A target effective hole mass among crystals of two elements

I searched 11 crystals of two elements for an effective hole mass of 0.72 mₑ, allowing 0.03 mₑ either way, calculating one candidate at a time with LDA in SIESTA. Here are the candidates with their minimum direct gap, as found in earlier calculations:

| candidate | structure | minimum direct gap (eV) |
|---|---|---|
| ZrO2 | fluorite | 3.7 |
| HfO2 | fluorite | 3.7 |
| MoSe2 | P6_3/mmc | 1.5 |
| Li2As3 | C2/m | 0.5 |
| Na3Sb | P6_3/mmc | 0.5 |
| CaF2 | fluorite | 7.6 |
| HfS3 | P2_1/m | 0.9 |
| ZnTe | R3m | 1.3 |
| AlP | zinc blende | 3.5 |
| TiO2 | fluorite | 1.8 |
| CdTe | wurtzite | 0.7 |

In my earlier results for crystals of two elements, those with a larger minimum direct gap mostly also have a larger effective hole mass. I used this to guide the choice, but only within crystals of two elements.

The search began with AlP, which gave an effective hole mass of 0.34 mₑ.

Since the result was too low, the next candidate needed a larger minimum direct gap. I chose ZrO2, with 3.7 eV, and got 0.70 mₑ.

ZrO2 gives 0.70 mₑ, close enough to 0.72 mₑ. In total I needed two runs.